Aim: find the biaxial strain in the (10-10) plane at which HfTaC2 (R-3m) has a mean nearest-neighbour distance of 2.212 Å, within 0.002 Å. Calculations with r2SCAN in VASP 6.6.1. Settings that can be run are limited to -3, -2, -1 and 0 %.

Run 1, at 0 %, gives 2.258 Å. Value too high at this point. Because stretching a crystal usually moves its atoms apart, the correction points toward -2 %. Run at -2 %: 2.227 Å. A linear estimate gives about -3.0 %. Run at -3 %, nearest possible: 2.212 Å. That meets the target 2.212 Å within tolerance. Search stopped after three runs.

For reference, the full sequence of runs is tabulated below.

<table>
<tr><th>strain (%)</th><th>mean nearest-neighbour distance (Å)</th></tr>
<tr><td>0</td><td>2.258</td></tr>
<tr><td>-2</td><td>2.227</td></tr>
<tr><td>-3</td><td>2.212</td></tr>
</table>